The biaxial strain in the (100) plane at which HfTiPb2O6 (I4mm) attains a chosen volume per atom

Here the question is at which biaxial strain in the (100) plane the volume per atom of HfTiPb2O6 (I4mm) comes to 13.25 Å³ (within 0.04 Å³). Calculations with r2SCAN in VASP 6.6.1 provide the answer. Runs are available at -2, -1, 0, +1 and +2 % and at no other settings.

A first run at +2 % returns 13.63 Å³. The value so far is too high. Since stretching a crystal usually gives it more volume, the next run moved to 0 %, which gave 13.27 Å³. This meets the target of 13.25 Å³ within the tolerance, which concludes the search.